Solution sheet: strain along [111] under uniaxial stress and the maximum atomic spin moment of CrRh3 (Cu3Au type)

Task: find the strain along [111] under uniaxial stress at which CrRh3 (Cu3Au type) has a maximum atomic spin moment of 3.030 μB, within 0.005 μB. The runs use LAK in VASP. Relaxation of the structures was done earlier, with r2SCAN. Runs are possible only at 0, +1.2, +2.4 and +3.6 %.

At 0 %, the first run gives 3.004 μB. Run one used an end setting and came out too low. That leaves settings on one side only. Next is +2.4 %, which gives 3.065 μB. Draw a straight line through the last two results. It meets the target near +1.0 %. So the next run is at +1.2 %, which gives 3.033 μB. This is within the tolerance of the target value. We stop here after three runs.